Using the unnamed code with PBE, we vary the thickness of a film with (11-20) faces for InCuO2 (R-3m) until its minimum direct gap comes to 0.329 eV, within 0.006 eV. Runs are possible only at 5, 6.7, 8.4 and 10.1 Å, so the answer is limited to these settings.

The search begins at 8.4 Å, which gives 0.211 eV. This is too low, and one run does not show which way to go. A second run at 10.1 Å gives 0.206 eV.

The last step went the wrong way, so the next run is at 6.7 Å, on the other side. It gives 0.300 eV. Since the last step fell short, we go on to 5 Å, which returns 0.327 eV. That meets the target of 0.329 eV within the tolerance. The search ends after four runs.